A crystal with the wanted band gap among crystals that contain silver

The question was which of these 12 crystals that contain silver has a band gap of 1.27 eV, give or take 0.07 eV. I ran the candidates one by one with vdW-DF3-opt2 in Quantum ESPRESSO. These are the formation energies from earlier calculations, one per candidate.

| candidate | formation energy (eV/atom) |
|---|---|
| AgGaS2 (I-42d) | -0.5841 |
| BeAg2PbS4 (I-42m) | -0.3966 |
| GaCd2AgS4 (I-42m) | -0.6500 |
| Al2GaAg3S6 (P31m) | -0.7131 |
| AlAgHg2Se4 (I-42m) | -0.3935 |
| HfBeAg2S4 (I-42m) | -0.8507 |
| MgZnGaAgS4 (I-4) | -0.9075 |
| In4CuAgAs2Te4 (C222) | -0.1934 |
| BeAg2GeS4 (I-42m) | -0.4833 |
| Zn2AlAgSe4 (I-42m) | -0.6653 |
| Zn2GaAgS4 (I-42m) | -0.7339 |
| GaCd2AgSe4 (I-42m) | -0.5101 |

Among crystals that contain silver, a higher formation energy mostly goes with a smaller band gap. That guides the choice here.

In4CuAgAs2Te4 came first, with a result of 0.00 eV.

The result was below the target. So I went to a lower formation energy and chose AgGaS2 (-0.5841 eV/atom). That gave 0.84 eV.

From the last two results, a linear estimate suggests a formation energy of about -0.7841 eV/atom. So I ran Zn2GaAgS4, whose formation energy of -0.7339 eV/atom is closest. That gave 1.33 eV.

That matches 1.27 eV within the tolerance. This is the one. It took three runs.